At which biaxial strain in the (001) plane does Ti3Au (Pm-3n) attain an in-plane stress of -3.04 GPa, within a tolerance of 0.60 GPa? Calculations with r2SCAN in VASP are used to answer this. The set of admissible settings is restricted to -2, -1, +1 and +2 %.

The search begins at -2 %, where the result is -6.69 GPa. At this stage the result is too low. It is known that more stretching needs more tensile stress. The search therefore moves to +1 %, where the calculated value is 2.85 GPa. A linear estimate based on the last two results places the target near -0.9 %. The run is made at the closest available setting, -1 %, and yields -3.18 GPa. This result is within the tolerance, and the search ends after three runs.